This search looks for a crystal among 14 crystals of space group Pmmm whose density comes to 6.6 g/cm³, to within 0.1 g/cm³. Each is calculated in turn with rigid-ion Morse in LAMMPS. Available beforehand: mean atomic mass for every candidate.

| candidate | mean atomic mass (u) |
|---|---|
| SrCaTiSnO6 | 39 |
| SiSn3O8 | 43 |
| ZrGe3O8 | 36 |
| ZrTiO4 | 34 |
| TiGeO4 | 31 |
| SiGe2SnO8 | 35 |
| SiGeO4 | 27 |
| SiGeSn2O8 | 39 |
| TiSiO4 | 23 |
| GeSnO4 | 43 |
| TiSnO4 | 38 |
| ZrSnO4 | 46 |
| SiGeSn6O16 | 45 |
| ZrGeO4 | 38 |

Among crystals of space group Pmmm, earlier results link a higher mean atomic mass to a higher density in most cases. The search uses this to pick the next candidate. The first crystal calculated is SiGeSn2O8, with a density of 6.2 g/cm³. This lies below the target. A crystal with a higher mean atomic mass is tried next: SiSn3O8, at 43 u. The result is 6.4 g/cm³. Result too low. Next candidate SiGeSn6O16, mean atomic mass 45 u, higher than before. Result 6.6 g/cm³. This crystal meets the target within tolerance. The search stops here.